At what biaxial strain in the (10-10) plane does the mean nearest-neighbour distance of AlGa2InO6 (P-3m1) reach 1.9668 Å, within 0.0010 Å? Calculations with MACE-MPA-0 in MACE were used to find out. Bear in mind that we can only look at -1.5, -0.75, 0, +0.75 and +1.5 %, since those are the settings for which runs can be done here.

Starting from 0 %, the first result is 1.9814 Å. The value so far is too high. Since stretching a crystal usually moves its atoms apart, the next setting to try is −0.75 %, which gives 1.9737 Å. A straight-line estimate through the last two runs lands at about −1.42 %. Since −1.5 % is the nearest available setting, that was run next, giving 1.9662 Å. This is within the tolerance of the target, so the search stops here after three runs.